Which of the crystals of space group I-4m2 that contain phosphorus has the wanted elastic constant C13

I search 12 crystals of space group I-4m2 that contain phosphorus for an elastic constant C13 of 55 GPa, allowing 1 GPa. One candidate at a time, I compute the elastic constant C13 with PBE in GPAW 26.7.0.

Here is the mean nearest-neighbour distance of each candidate as known from earlier calculations.

| candidate | mean nearest-neighbour distance (Å) |
|---|---|
| AlIn2P3 | 2.49 |
| In2BP3 | 2.33 |
| Al2GaAsP2 | 2.41 |
| In3AsP2 | 2.60 |
| Al3Sb2P | 2.56 |
| AlIn2SbP2 | 2.55 |
| In3Sb2P | 2.74 |
| AlIn2As2P | 2.54 |
| Ga3SbP2 | 2.47 |
| Al2TlP3 | 2.43 |
| Al3AsP2 | 2.41 |
| YCoCuP2 | 2.43 |

I choose using a trend from earlier results for crystals of space group I-4m2 that contain phosphorus: where the mean nearest-neighbour distance is larger, the elastic constant C13 is mostly lower.

My first choice is AlIn2As2P, which gives 45 GPa. Since that falls short, I pick Ga3SbP2, with the smaller mean nearest-neighbour distance of 2.47 Å. Its result is 46 GPa. To bring the value up I need a smaller mean nearest-neighbour distance, so I calculate Al2GaAsP2 (2.41 Å) and find 55 GPa. With 55 GPa, Al2GaAsP2 is close enough to 55 GPa. The search took three runs.